This section looks for the share of Br replaced by Cl at which AgBr (rock salt) has a longitudinal speed of sound of 2.897 km/s. A deviation of 0.010 km/s is allowed. The calculations use PBE in VASP. Results can be computed for 0, 25, 50, 75 and 100 %, but not for any other setting.

The first calculation is at 100 %. The result is 3.080 km/s. A value above the target at the end of the range leaves only one direction open. The run with 50 % comes next and gives 2.952 km/s. I drew a straight line through the last two results. It meets the target at about 29 %. The nearest setting is 25 %, which gives 2.895 km/s. This value is close enough to 2.897 km/s. No further runs are needed.